For ZrHfSnS6 (P3m1), the biaxial strain in the (0001) plane is sought at which the volume per atom equals 22.3 Å³ to within 0.1 Å³. The runs were made in VASP 6.6.1 with PBE+D3(BJ). Calculations can be carried out only at the following settings: -2, -1, 0, +1 and +2 %.

A first run was made at -2 %, giving 21.3 Å³.

Because stretching a crystal usually gives it more volume, a value that is too low indicates on which side the next setting should lie. The run is therefore made with 0 %. It gives 21.9 Å³.

The linear estimate based on the last two runs is about +1.3 %. Since +1 % is the nearest available setting, it was chosen, giving 22.3 Å³.

The value is accepted, since it falls within the tolerance of the target. The search ends after three runs.

All runs described above are listed below in the order in which they were carried out.

| strain (%) | volume per atom (Å³) |
|---|---|
| -2 | 21.3 |
| 0 | 21.9 |
| 1 | 22.3 |